At which biaxial strain in the (100) plane does the density of HfTiN2 (C2/m) attain 9.656 g/cm³, within a tolerance of 0.020 g/cm³? This question is addressed by MACE-MPA-0 calculations in MACE 0.3.16. Calculations could be carried out only at 0, +1.5, +3 and +4.5 %.

The first run, at 0 %, gives 9.821 g/cm³. The value obtained so far is too high. Since stretching a crystal usually lowers its density, the next run used +1.5 %, which gave 9.655 g/cm³. With this result inside the tolerance, the search is complete after two runs in total. From the interpolated results, exactly 9.656 g/cm³ corresponds to a setting of about +1.49 %.